Which of 11 crystals that contain strontium has an effective hole mass of 1.48 mₑ, within 0.05 mₑ? The effective hole mass is calculated one candidate at a time with PBE in VASP 6.6.1. The crystal structures were relaxed beforehand with PBEsol.

For each candidate, the band gap from earlier calculations is shown in the table.

| candidate | band gap (eV) |
|---|---|
| Sr2ZrPbO6 (Fm-3m) | 2.8 |
| BaSrCd4P4 (C2/m) | 0.9 |
| Ba3Sr2Ta2Nb2O15 (P3m1) | 3.2 |
| Sr2HfTiO6 (P4/m) | 2.4 |
| SrMgO4 (P2_1/c) | 2.8 |
| SrSnS3 (Pnma) | 0.8 |
| Sr2HfSnO6 (P4/m) | 3.6 |
| BaSr4Ta2Nb2O15 (P3m1) | 3.2 |
| SrZr2PbO6 (I-42m) | 3.4 |
| SrTi2PbO6 (Amm2) | 1.7 |
| SrZnPF (P4/nmm) | 0.9 |

In earlier results for crystals that contain strontium, band gap and effective hole mass mostly rise together. We pick candidates with this in mind.

1. The search begins with SrZnPF. The calculated effective hole mass is 0.44 mₑ.
2. To bring the value up, a crystal with a larger band gap is chosen. This is Sr2HfTiO6 (2.4 eV), which gives 1.25 mₑ.
3. The result falls short of the target. We move to Sr2ZrPbO6, with a larger band gap of 2.8 eV, and get 1.27 mₑ.
4. The value is below the target, so we pick a larger band gap. Ba3Sr2Ta2Nb2O15 has 3.2 eV and gives 1.47 mₑ.

This is the crystal sought. The search ends after four runs.